Search over thickness of a film with (100) faces for SiO2 (P4_2/mnm). Target electron affinity: 3.26 eV within 0.01 eV. Each run is a PBE0@PBE calculation in GPAW. The crystal structures were relaxed beforehand with PBE. The choice is limited to 4.2, 6.4, 8.5 and 10.6 Å. Runs at other settings are not possible.

The first run is at 10.6 Å. It gives 3.10 eV.

Run one was at an extreme setting. The value was below the target. Only one direction is left to search. 6.4 Å was tried next. Result: 3.26 eV. This is within the tolerance. The search ends here.